### Finding the pressure that gives Al2GaInO6 (R3) a chosen volume per atom

The task: find the pressure at which Al2GaInO6 (R3) has a volume per atom of 9.910 Å³, within 0.010 Å³. We calculate with PBE in Quantum ESPRESSO. We restrict the search to 0, 2, 4 and 6 GPa, since these are the only settings at which a run is possible.

We start with 0 GPa and obtain 10.114 Å³.

The last value is too high, and pressure lowers the volume per atom. So we step to 4 GPa, where the calculation returns 9.917 Å³.

We are now within the tolerance, so no further run is needed. The search takes two runs in total.